Identifying crystals that contain titanium with a target density of states near the Fermi level

This study searches 13 crystals that contain titanium for a density of states near the Fermi level of 0.32 states/eV per atom within 0.02 states/eV per atom. Each candidate is evaluated in turn with PBEsol as implemented in SIESTA.

The table below gives the volume per atom of each candidate, taken from previous calculations.

```
candidate,structure,volume per atom (Å³)
TiAg,P4/nmm,16.65
Zr2TiTaN2,Amm2,14.20
TiNbPb2O6,P4/mmm,12.66
Ti3Nb2N5,I4/mmm,9.91
ZrHfTi2Si4,Pm,15.89
TiTaSi,P3_212,15.61
TiWSi,P3m1,15.69
ZrHf2TiN4,C2/m,11.09
Ti4AsC,I-4m2,16.11
TiNbGe2,R-3m,17.36
TiNbSiGe,Pmmm,15.55
Ti6AlBSb,P-6,15.83
Ti2VC3,Immm,9.54
```

Earlier results for crystals that contain titanium indicate that those with a larger volume per atom mostly also have a higher density of states near the Fermi level, and this trend guides the choice of candidates.

We begin with Ti4AsC, for which the density of states near the Fermi level is 0.95 states/eV per atom.

Since the result lies above the target, the next candidate should have a smaller volume per atom. The choice is Ti2VC3 (9.54 Å³), giving 0.33 states/eV per atom.

With 0.33 states/eV per atom, Ti2VC3 satisfies the target of 0.32 states/eV per atom after two runs.